### Finding the share of Ru replaced by Pt that gives Ru (hcp) a desired density of states near the Fermi level

For Ru (hcp), we searched for the share of Ru replaced by Pt that brings the density of states near the Fermi level to 0.82 states/eV per atom, allowing a deviation of 0.04 states/eV per atom, using PBEsol as implemented in GPAW. Runs are available at 0, 25, 50, 75 and 100 % and at no other settings.

Beginning at 75 %, we find 1.50 states/eV per atom. Since the result is too high and one run alone does not show the direction, a second run followed at 25 %. It yields 1.06 states/eV per atom. The direction was right, but the step was too small. A run at 0 % gives 0.81 states/eV per atom. This is close enough to 0.82 states/eV per atom to satisfy the tolerance, and the search stops at this point.